Goal: the biaxial strain in the (0001) plane at which the density of InP (wurtzite) reaches 4.77 g/cm³, within 0.01 g/cm³. Calculations with Vashishta in LAMMPS 22 Jul 2025 answer this. Runs are possible only at -2, -1, 0, +1 and +2 %.

Starting at 0 % gives 4.68 g/cm³. So far the result is too low, and stretching a crystal usually lowers its density. The search therefore moves to -2 %, giving 4.81 g/cm³. A straight line through the last two runs reaches the target at about -1.4 %. The nearest available setting, -1 %, gives 4.75 g/cm³. Neither -2 % nor -1 %, adjacent among the available settings, comes within tolerance of the target, although 4.77 g/cm³ lies between their results. The nearer one is -1 % (4.75 g/cm³). Interpolating linearly, the target would be reached at about -1.3 %.